This search asks which biaxial strain in the (0001) plane gives HfPbO3 (R3m) a volume per atom of 14.776 Å³, to within 0.030 Å³. Each step is a PET-OMat-S calculation in UPET 0.3.1. Only the settings -1, 0, +1 and +2 % are available for calculation.

The search opens at 0 % with a result of 14.598 Å³. The value so far is too low. Since stretching a crystal usually gives it more volume, the next run moves to +2 %, which gives 14.953 Å³.

A linear estimate places the target around +1.0 %. We take the nearest setting, +1 %, and obtain 14.773 Å³. This result lies close enough to the target of 14.776 Å³, and the search ends after three runs.